## A target band gap among crystals that contain tin

Which of 11 crystals that contain tin has a band gap of 1.9 eV, within 0.1 eV, is settled here by calculating the candidates one after another with PBE in CP2K. For all candidates, the known mean atomic mass is given in the following table.

```
candidate	structure	mean atomic mass (u)
GeSnTeSe	R3m	99.5
Ge3Sn3N8	Imm2	49.0
Hf4Ge3Sn	R3m	131.3
Mn2WSn	Heusler	103.1
TiSnO4	I-4m2	38.4
AgPtSn2	P-3m1	135.1
Si3SnO8	Pmmm	27.6
Si3GeSn2N8	Pm	36.2
SnPb6Se7	R-3	136.8
Sr3Hf2SnO9	Cmmm	58.8
Cd2SnF6	I4/mmm	50.8
```

As earlier results for crystals that contain tin show, those with a higher mean atomic mass tend to have a smaller band gap, which serves as a guide in choosing candidates.

First, Cd2SnF6 is calculated, giving a band gap of 1.7 eV.

To bring the value up, the next candidate is Ge3Sn3N8, whose mean atomic mass is lower at 49.0 u. The result is 0.3 eV.

Moving away from the target, the result for Ge3Sn3N8 runs against the rule of thumb, and mean atomic mass evidently is not all that counts. The search goes on. With the value too low, Si3GeSn2N8 follows, having a lower mean atomic mass of 36.2 u. It gives 1.9 eV.

With this result inside the tolerance, the search among crystals ends after three runs.